At what pressure does the volume per atom of BiClO (P4/nmm) reach 17.2 Å³, within 0.1 Å³? Calculations with PBE+D3(BJ) in VASP answer this question. Calculations can be run only at the settings 0, 2, 4, 6 and 8 GPa.

The search starts at 0 GPa, where the value is 18.6 Å³. The current value is too high. Since pressure lowers the volume per atom, the setting should move accordingly. The next run uses 4 GPa. Its value is 17.6 Å³.

A linear estimate from the last two runs puts the target near 5.6 GPa. We run at 6 GPa, the closest available setting, and obtain 17.2 Å³. The tolerance is satisfied. The search therefore ends.